Calculations with GPAW at the HSE06@PBE level are applied to 9 crystals of space group C2/m, one at a time, to find a crystal whose band gap is 4.94 eV within 0.05 eV. Structural relaxation preceded the calculations and was performed with PBE. The following table records the mean atomic mass, already known for every candidate.

| candidate | mean atomic mass (u) |
|---|---|
| Na2LiBi3S6 | 72.68 |
| LuAlSi2O7 | 33.65 |
| Hf3GeO8 | 61.34 |
| Hf3SiO8 | 57.63 |
| ZrSi3O8 | 25.29 |
| CsRbLi4I6 | 83.96 |
| Hf3SnO8 | 65.18 |
| ZnAl4CdO8 | 29.55 |
| Mg4ZrSiO8 | 24.61 |

For crystals of space group C2/m, earlier results show that the mean atomic mass and the band gap mostly move in opposite directions, with a higher mean atomic mass usually coinciding with a smaller band gap, and the search made use of this.

The first calculation, for CsRbLi4I6, returns 4.46 eV. The value lies below the target, which points to a candidate whose mean atomic mass is lower. For Na2LiBi3S6, with 72.68 u, the result is 2.07 eV. With Na2LiBi3S6 the search moves away from the target, which indicates that the mean atomic mass alone does not decide the outcome. Because the last value is too low, Mg4ZrSiO8 is chosen next for its lower mean atomic mass of 24.61 u, yielding 4.93 eV. This crystal is therefore the one that was sought, and the search ended there.